Among 9 crystals of space group I-4 that contain oxygen, we searched for one with an elastic constant C13 of 82 GPa, within 4 GPa, calculating one candidate at a time with SevenNet at the SevenNet-l3i5 level.

For each candidate, the table below gives the volume per atom obtained in earlier calculations.

| candidate | volume per atom (Å³) |
|---|---|
| Hf2SiGeO8 | 10.2 |
| NaCuRe2O8 | 15.4 |
| Sc2CdO4 | 17.5 |
| ZrHfGe2O8 | 10.7 |
| LaScTaNbO8 | 12.9 |
| ZrHfTiGeO8 | 10.8 |
| LaScTa2O8 | 12.8 |
| SrCaW2O8 | 14.5 |
| Mg4ScNbO8 | 13.9 |

Since earlier results for crystals of space group I-4 that contain oxygen show that a larger volume per atom mostly goes with a lower elastic constant C13, the candidates are chosen with this in mind.

A first calculation for Hf2SiGeO8 gives 147 GPa.

As the result is too high, Mg4ScNbO8 was taken next because of its larger volume per atom, 13.9 Å³, and it gives 72 GPa.

A linear estimate from the last two results places the target near a volume per atom of 13.4 Å³. The closest remaining candidate is LaScTaNbO8, with 12.9 Å³. It gives 84 GPa.

With this result, the search has found the crystal it was looking for, after three runs.